We searched 13 crystals of space group P6_3/mmc that contain antimony for a crystal whose density equals 7.85 g/cm³ to within 0.20 g/cm³, calculating one candidate at a time with PBEsol in VASP.

The table below lists the mean atomic mass, known in advance for each candidate.

| candidate | mean atomic mass (u) |
|---|---|
| BaAgSb | 122 |
| CaAuSb | 120 |
| Li2CuSb | 50 |
| Na3Sb | 48 |
| PtSb | 158 |
| InBiSb | 149 |
| Sb2CS | 72 |
| KHgSb | 120 |
| Li3Sb | 36 |
| NaBeSb | 51 |
| PdSb | 114 |
| K3Sb | 60 |
| Rb3Sb | 95 |

For crystals of space group P6_3/mmc that contain antimony, previous results indicated that a higher mean atomic mass was mostly accompanied by a higher density. This trend was used to choose the next candidate.

Starting with Li3Sb, we obtained 3.07 g/cm³. The result was too low, so a crystal with a higher mean atomic mass was chosen next: CaAuSb, with a mean atomic mass of 120 u. It gave 8.01 g/cm³. This value agreed with the target of 7.85 g/cm³ within the tolerance, and the crystal was taken as the one sought.